The aim is to find the share of Zn replaced by Cd at which MgZnO2 (Pm) has a mean nearest-neighbour distance of 2.00 Å within 0.01 Å, using r2SCAN calculations in VASP 6.6.1. Runs are available only at 0, 33.3, 66.7 and 100 %.

The first run, at 100 %, gives 2.02 Å. A run at one limit of the range gave a value that is too high. The search can only move inward from there. Next comes 33.3 %, with a result of 1.98 Å. The last two results, joined by a straight line, point to about 67 %. We run the nearest available setting, 66.7 %, and obtain 2.00 Å. The value falls inside the tolerance, and the search ends here.